For BN (wurtzite), the pressure is sought at which the volume per atom equals 5.749 Å³ to within 0.010 Å³. Each run uses PET-OMAD-S in UPET. The available settings are limited to 0, 4, 8 and 16 GPa.

The search begins at 0 GPa, with a result of 5.875 Å³.

So far the value is too high. The next setting, 8 GPa, is chosen on the side indicated by the fact that pressure lowers the volume per atom, and it gives 5.754 Å³.

The target value 5.749 Å³ is reached within the tolerance, which ends the search.